## Search over share of Te replaced by Se for a target mean nearest-neighbour distance of MoTe2 (single layer)

Which share of Te replaced by Se gives MoTe2 (single layer) a mean nearest-neighbour distance of 2.5466 Å, to within 0.0050 Å? This is determined by calculations with PET-OMAD-S in UPET 0.3.1. Runs are possible at 0, 33.3, 66.7, 83.3 and 100 % only.

The first run, at 83.3 %, gives 2.5360 Å. The value is too low, and a single point gives no direction. A second run at 100 % gives 2.5143 Å. Since the last step increased the distance to the target, the search turns to 66.7 %. The result is 2.5599 Å. 66.7 % and 83.3 % are adjacent and their results straddle 2.5466 Å. Neither is close enough. 83.3 % gives the smaller deviation, with 2.5360 Å. On a straight line, 2.5466 Å would be reached at about 76 %.